**Pressure as a handle on the lattice parameter c of Si3Ge2SnC2 (Cm)**

So, for Si3Ge2SnC2 (Cm), we're looking for the pressure where the lattice parameter c comes out at 7.0566 Å, within 0.0100 Å. Each run is a PET-OMat-S calculation in UPET. Before guessing, remember that the setting can only be 0, 1.5, 3 and 6 GPa, because those are the runs we are able to do.

Our first run is at 1.5 GPa, and it returns 7.1874 Å.
Here is the reasoning. The value is too high, and pressure usually shortens the lattice parameters. Following that, we pick 3 GPa and get 7.1394 Å.
Put a straight line through the last two results and it crosses the target around 5.6 GPa. The closest setting on offer is 6 GPa, which gives 7.0615 Å.
So we are within the tolerance of the target and can stop here.